At which pressure does the lattice parameter b of Si2SnCO8 (C2) reach 6.401 Å, within 0.020 Å? We answer this with SevenNet-l3i5 calculations in SevenNet. Runs are only possible at the following settings: 0, 2, 4 and 6 GPa.

A first calculation at 0 GPa yields 6.540 Å.

It is well established that pressure usually shortens the lattice parameters. With the current value too high, the sensible next choice is 2 GPa, and it yields 6.404 Å. Since this lies within the tolerance, no further runs are needed.